Calculations with PBEsol in the unnamed code seek the pressure at which the volume per atom of ScInCdO4 (R3m) equals 12.86 Å³, within 0.04 Å³. Calculations are available only at 0, 2.5, 5, 7.5 and 10 GPa.

The search starts at 0 GPa. This gives 13.62 Å³. The last result was too high. In general, pressure lowers the volume per atom. This led to 2.5 GPa as the next setting, with a result of 13.40 Å³.

A straight line through the last two runs reaches the target at about 8.6 GPa. The nearest available setting is 7.5 GPa. It gives 13.01 Å³. The last two runs define a straight line. It meets the target at about 9.4 GPa. The next run is at 10 GPa, the nearest setting. The result is 12.83 Å³. The value is within the tolerance of the target, so the search stopped.

The following table summarizes the runs. Their order is the order in which they were made.

| pressure (GPa) | volume per atom (Å³) |
|---|---|
| 0 | 13.62 |
| 2.5 | 13.40 |
| 7.5 | 13.01 |
| 10 | 12.83 |